Goal: a volume per atom of 12.2 Å³, within 0.9 Å³, among 13 crystals that contain indium. Method PBE+D3, program VASP, one crystal per run. Mean atomic mass of each candidate, already known:

```
candidate   structure  mean atomic mass (u)
InTe         P6_3/mmc                 121.2
GaInN2           R-3m                  53.1
Al2GaInSb4        R3m                  90.7
Al3InN4         Pm-3m                  31.5
AlIn3N4         Pm-3m                  53.4
InAu             Cmmm                 155.9
In4TeSeS2        P3m1                  91.2
InSe         P6_3/mmc                  96.9
In3Te4          Fd-3m                 122.1
InN         rock salt                  64.4
AgInTe2           R3m                 119.5
In3SbAsP         P3m1                  95.4
CaIn2Si2         P4mm                  65.2
```

Previous results for crystals that contain indium: higher mean atomic mass, mostly larger volume per atom. Used to order the candidates. First candidate: InSe. Volume per atom: 30.1 Å³. Above target. The next candidate, Al3InN4, has a lower mean atomic mass of 31.5 u and returns 9.7 Å³. Linear estimate: mean atomic mass about 39.5 u. Closest remaining candidate GaInN2 (53.1 u): 11.2 Å³. A line through the last two points gives mean atomic mass near 67.5 u. CaIn2Si2, at 65.2 u, is nearest. Result 27.5 Å³. From the last two results, linearly, target at mean atomic mass ≈ 53.8 u. AlIn3N4 comes closest with 53.4 u and gives 11.9 Å³. This is the crystal sought. Search closed.